The target was a formation energy of -0.646 eV/atom, within 0.020 eV/atom, among 12 crystals that contain aluminium. Calculations used PET-OMat-S in UPET 0.3.1, one candidate at a time.

Earlier calculations had already given the mean nearest-neighbour distance for every candidate. These values are shown in the table.

| candidate | mean nearest-neighbour distance (Å) |
|---|---|
| Al6CuPt (P-6m2) | 2.534 |
| AlGaS3 (Cc) | 2.246 |
| Al5Ni4Pt (P4/mmm) | 2.519 |
| SrAlSnH (P3m1) | 2.205 |
| AlB2PN2 (P3m1) | 1.657 |
| Al8SbAs2P5 (R3m) | 2.413 |
| Al4InN5 (Immm) | 2.032 |
| AlGa2PN2 (I-4m2) | 2.038 |
| La12AlGaAs2 (I4/mmm) | 3.444 |
| Al2SbP (P3m1) | 2.472 |
| Al2CoAg (P4/mmm) | 2.568 |
| TaAl12 (Im-3) | 2.769 |

Among crystals that contain aluminium, a larger mean nearest-neighbour distance had mostly gone with a higher formation energy in earlier results. The search used this as a guide, within crystals that contain aluminium only.

For SrAlSnH, the first candidate, the result was -0.447 eV/atom.

Above target, so the search moved to a smaller mean nearest-neighbour distance: AlB2PN2 (1.657 Å) gave -0.632 eV/atom.

The match was found here, after two runs.